Target mean nearest-neighbour distance: a search over crystals that contain strontium

We searched 12 crystals that contain strontium for a mean nearest-neighbour distance of 2.0563 Å within 0.0300 Å, calculating one candidate at a time with SevenNet-0 in SevenNet. Known values of the mean atomic mass for the candidates:

\begin{tabular}{lr}
\hline
candidate & mean atomic mass (u) \\
\hline
SrAgOF (P4/nmm) & 57.6 \\
Sr2Cl2O (Cmmm) & 52.4 \\
Sr2Ca2Bi2O (Imm2) & 98.5 \\
Ba2SrTi3O9 (Cmmm) & 43.3 \\
Sr2NbRuO6 (P4/mmm) & 46.5 \\
BaSr2Nb3O9 (P4/mmm) & 49.0 \\
SrSc2ZrO6 (R32) & 36.5 \\
SrHfGa2O6 (R32) & 50.2 \\
SrPb3O4 (Pm-3m) & 96.7 \\
Sr2Pd4BiAsP2 (Amm2) & 94.7 \\
Sr3HfTi2O9 (Cmmm) & 45.4 \\
Sr4GeSnO8 (C2/m) & 47.8 \\
\hline
\end{tabular}

Among crystals that contain strontium, a higher mean atomic mass has mostly gone with a larger mean nearest-neighbour distance in earlier results. The choice follows this.

We start with Sr3HfTi2O9, which gives 2.1287 Å. Too high. Next is SrSc2ZrO6, with the lower mean atomic mass of 36.5 u, giving 2.0667 Å. That matches 2.0563 Å within tolerance, and this crystal is the one looked for, found after two runs.